Screening of crystals that contain oxygen for a specified volume per atom

To find which of 13 crystals that contain oxygen reaches a volume per atom of 16.9 Å³ to within 0.5 Å³, candidates were calculated in turn using PBE as implemented in the unnamed plane-wave code. The following table lists the candidates with their previously known mean atomic masses.

| candidate | mean atomic mass (u) |
|---|---|
| RuWO4 (Cm) | 58.15 |
| AlO (P-3m1) | 21.49 |
| SrZr2SnO6 (Cmmm) | 48.48 |
| Ga2GeO3 (P4/mmm) | 43.35 |
| LuYO (P-3m1) | 93.29 |
| Sc3NbO2 (P-3m1) | 43.30 |
| La2O (P4/mmm) | 97.94 |
| Al2O3 (R32) | 20.39 |
| La2NbO3 (P-4m2) | 69.79 |
| GeO2 (rutile) | 34.88 |
| InO (P6/mmm) | 65.41 |
| MgHgO2 (P-4m2) | 64.22 |
| CoO (wurtzite) | 37.47 |

The choice was guided by earlier results for crystals that contain oxygen, in which a higher mean atomic mass usually accompanied a larger volume per atom.

1. For GeO2, the first crystal calculated, the volume per atom is 9.8 Å³.
2. The value being too low, the search turns to La2NbO3, which has a higher mean atomic mass (69.79 u). Its calculated value is 16.8 Å³.

This crystal is therefore the one that was sought, and the search ended there.